# Search among crystals of space group Pmn2_1 for a target minimum direct gap

The aim is to find, among 13 crystals of space group Pmn2_1, one with a minimum direct gap of 1.047 eV, within 0.200 eV. Candidates are calculated one at a time with HSE06@PBE in GPAW 26.7.0. PBE was used beforehand to relax the crystal structures. The table lists the mean atomic mass of each candidate, which is already known.

```
candidate	mean atomic mass (u)
GaAlAs2	61.6
TaNbS5	62.0
HfSnO4	60.2
ZnCdO2	52.4
AlHO2	15.0
LiAgF2	38.2
GaInAsP	72.6
Ga2PCl	51.5
GaHO2	25.7
Cd2SeS	84.0
YHO2	30.5
LiAgCl2	46.4
Li2ZnSnS4	40.8
```

Earlier results for crystals of space group Pmn2_1 show that those with a higher mean atomic mass mostly have a smaller minimum direct gap, and this guides the choice. The search begins with LiAgF2, which gives 3.401 eV. Too high. Next comes HfSnO4, whose mean atomic mass is higher at 60.2 u, and it gives 3.752 eV. With HfSnO4, the result moved away from the target, against expectation from mean atomic mass. Other factors play a part, and the search goes on. GaInAsP follows, as its mean atomic mass of 72.6 u is higher and the last result was too high. The result is 0.929 eV. With the target of 1.047 eV met within the tolerance, this crystal is the one that was looked for.